Which of 11 films with (010) faces has an ionisation energy of 8.0 eV, within 0.1 eV? We calculate the ionisation energy with PBEsol in VASP, one candidate at a time. For each candidate, the band gap is available from earlier calculations:

| candidate | crystal structure | film | band gap (eV) |
|---|---|---|---|
| SiO2(010) | Pna2_1 | 7.1 Å | 3.6 |
| CaAgSb(010) | Pnma | 6.8 Å | 0.4 |
| GaInS3(010) | Cc | 10.0 Å | 0.6 |
| MgZn3SeS3(010) | Cm | 5.8 Å | 2.7 |
| AlGa3Sb4(010) | Cm | 8.7 Å | 0.6 |
| Al2Se3(010) | Cc | 10.0 Å | 1.7 |
| Al5As3P2(010) | Cm | 7.9 Å | 1.1 |
| GeSe2(010) | Fdd2 | 21.6 Å | 1.4 |
| Al2In2As3P(010) | Cm | 4.1 Å | 1.7 |
| Ge2SnTe3(010) | Cm | 8.5 Å | 0.5 |
| SiSnSeO3(010) | – | 9 Å, Se at the surface | 0.7 |

We can use a trend from earlier results for films with (010) faces: those with a larger band gap mostly show a higher ionisation energy.

We start with GeSe2(010), which gives 5.9 eV.

The value is too low. SiO2(010), whose band gap is larger at 3.6 eV, comes next and gives 8.0 eV.

This crystal therefore meets the target of 8.0 eV, and the search is complete.